**Searching among crystals of space group R-3c for a chosen formation energy**

Which of these 10 crystals of space group R-3c has a formation energy of -1.01 eV/atom, within 0.10 eV/atom? To find out, we calculate the formation energy candidate by candidate, with PBE in VASP. Earlier calculations provide the volume per atom of every candidate, which we collect here.

```
candidate,volume per atom (Å³)
VBO3,9.12
LaCrO3,11.98
LuScSe3,27.35
ScInO3,12.74
CoCO3,9.54
Al5Cu,15.77
Sr2Fe3Au6,20.41
LuCrO3,10.75
Rb3AuO2,26.31
Sr3MgPtO6,13.95
```

Earlier results for crystals of space group R-3c show that those with a larger volume per atom mostly have a higher formation energy. We use this to guide the choice of candidates.

For LaCrO3, the first crystal we calculate, the formation energy is -2.79 eV/atom. That lies below the target, so we look for a larger volume per atom. The choice is Rb3AuO2, whose volume per atom is 26.31 Å³, and the result is -0.98 eV/atom. The result lies within the tolerance, which makes this the crystal sought. No further candidates need to be checked.